### Finding the pressure that gives TaInSe4 (P-6m2) a chosen mean nearest-neighbour distance

Problem: find the pressure for which the calculated mean nearest-neighbour distance of TaInSe4 (P-6m2) lies within 0.0007 Å of 2.6650 Å. Method: r2SCAN+D3(BJ), in GPAW. Only the following settings are available for runs: 0, 0.5, 1 and 2 GPa.

A first calculation at 1 GPa yields 2.6619 Å.

Our current result is too low. We know that pressure usually brings the atoms closer together, and this tells us to move to 0 GPa. There the value is 2.6689 Å.

A straight line through the last two runs reaches the target at about 0.56 GPa. The nearest available setting is 0.5 GPa, which gives 2.6654 Å.

We have reached the target of 2.6650 Å within the tolerance, which ends the search.